Find the biaxial strain in the (001) plane for which the minimum direct gap of Ga3In5Se5S3 (Pm) is 0.526 eV, to within 0.030 eV. The minimum direct gap comes from r2SCAN+D3(BJ) calculations in VASP. The available settings are 0, +1, +2 and +3 %. There are no runs at any other setting.

We start at 0 %. That gives 1.091 eV.

We started at one end of the settings and landed too high. So the search continues on the only side left, with +2 %, giving 0.720 eV.

Draw a straight line through the last two points: it hits the target near +3.0 %. We take +3 %, the closest setting, and get 0.540 eV.

That is within the tolerance, so the search stops here.